Here I determine the biaxial strain in the (0001) plane at which TiMnO3 (R3c) reaches a maximum atomic spin moment of 4.109 μB, within 0.007 μB, by calculation with PBEsol in VASP 6.6.1. I can only carry out calculations at -2.25, -1.5, -0.75 and 0 % and at no other setting.

Starting at 0 %, I get 4.152 μB. Starting from the extreme setting gave a value that is too high, so I move inward to −1.5 %. The result is 4.071 μB. The straight line through the last two runs crosses the target at about −0.80 %. I therefore calculate at −0.75 %, the nearest setting, which yields 4.114 μB. I am now within the tolerance of the target and stop after three runs.